# Finding the number of layers for a target minimum direct gap in MoS2 (R3m)

At which number of layers does the minimum direct gap of MoS2 (R3m) come to 1.78 eV, within 0.02 eV? This is answered with calculations in the unnamed plane-wave code, using PBE+D3(BJ). The only settings that can be computed are 1, 2, 3 and 5 layers.

The search starts at 2 layers. The result is 1.69 eV.
The first value lies below the target. One run cannot tell which way to move. A second run at 5 layers gives 1.45 eV.
That step led away from the target. The next setting, 1 layer, lies on the other side. It yields 1.78 eV.
The result falls inside the tolerance. The search is complete.